For BN (wurtzite), the share of B replaced by Al giving a density of 3.366 g/cm³, within 0.010 g/cm³, was sought. The runs used PET-OMAD-S+D3(BJ) in UPET. Runs were available for 0, 16.7, 66.7, 83.3 and 100 %, and only for these.

The run at 66.7 % came first and yielded 3.437 g/cm³. A second run was made at 100 %, because the value was too high and one run did not show the direction. This run gave 3.311 g/cm³. Taking a straight line through the previous two runs, the target lay at about 85 %. 83.3 % was the nearest setting available and gave 3.366 g/cm³. The result lay within the tolerance of the target, so no further runs were made.